## Finding the biaxial strain in the (0001) plane at which InMo6S8 (R-3) reaches a target density

In this protocol the biaxial strain in the (0001) plane is varied until the density of InMo6S8 (R-3), calculated with PBEsol in SIESTA 5.4.2, matches 5.950 g/cm³ within 0.006 g/cm³. Only the settings -2.25, -1.5, -0.75 and 0 % are admissible in the runs, which means that the search proceeds over these values alone.

The first run, at 0 %, gives 5.826 g/cm³. As the current result is too low and stretching a crystal usually lowers its density, the search continues on the side this indicates, with −1.5 %. That run gives 5.902 g/cm³.

From a straight line through the last two points, the target should lie at about −2.45 %. The closest setting that can be used is −2.25 %, which yields 5.952 g/cm³. The result therefore agrees with the target of 5.950 g/cm³ within the tolerance, and no further runs are needed.